It is to be determined at which thickness of a film with (010) faces the mean nearest-neighbour distance of Bi2O3 (P2_1/c) is 2.1034 Å, with a tolerance of 0.0020 Å. PBEsol calculations in Quantum ESPRESSO 7.5 are used for this. Runs are possible at 4, 8.1, 12.1 and 16.2 Å and at no other settings.

A first run was made at 8.1 Å, giving 2.1263 Å.

As the value is too high and the direction could not yet be judged, a second run was carried out at 16.2 Å. A value of 2.1521 Å was obtained.

Since the last step moved away from the target, a run on the other side, at 4 Å, was made and gave 2.1037 Å.

This agrees with the target of 2.1034 Å within the tolerance. The search is therefore completed, after three runs.

A summary of all runs is given below, arranged in the order of their execution.

```
thickness (Å),mean nearest-neighbour distance (Å)
8.1,2.1263
16.2,2.1521
4,2.1037
```